For Hf2TiSiO8 (Cmm2), I searched for the biaxial strain in the (100) plane that gives an in-plane stress of -5.7 GPa, within 1.0 GPa. The runs used PBE in Quantum ESPRESSO 7.5. At the moment the only settings I can compute are -2, -1, +1 and +2 %.

I started at -2 %. That gives -12.8 GPa. Right now the value is too low. Since more stretching needs more tensile stress, I moved to -1 %. The value there is -5.9 GPa. This one is within the tolerance. The search is finished.